Using LDA in VASP 6.6.1, we look for the biaxial strain in the (001) plane that gives GaIn7As8 (Pm) a mean nearest-neighbour distance of 2.539 Å, within 0.001 Å. For this question the available settings are -2.25, -1.5, -0.75 and 0 %, and the answer must be drawn from among them.

At -0.75 %, the starting point, the result is 2.557 Å. The value so far is too high. Since stretching a crystal usually moves its atoms apart, the next setting lies on the side that corrects this, and it is -1.5 %. It gives 2.548 Å. A straight line through the last two runs reaches the target at about -2.25 %. The nearest setting available is -2.25 %, which gives 2.539 Å. That is within the tolerance, and the search stops here.